The elastic constant C12 of ScInN2 (P3m1) is to be brought to 140.0 GPa, within 0.8 GPa, by adjusting the biaxial strain in the (0001) plane. All runs use PBEsol in Quantum ESPRESSO 7.5. The admissible settings are limited to -3, -2, -1 and 0 %.

The search begins at 0 %, which gives 124.4 GPa. An extreme setting was used for the first run, and the resulting value fell short of the target. The remaining settings all lie on one side of it. Of these, -2 % came next and gave 134.8 GPa. From the last two runs, a linear estimate puts the target at approximately -3.0 %. The nearest setting that can be used is -3 %, which gives 140.3 GPa. This lies within the tolerance, and the search ends here.

All runs are summarised in the following table in chronological order.

| strain (%) | C12 (GPa) |
|---|---|
| 0 | 124.4 |
| -2 | 134.8 |
| -3 | 140.3 |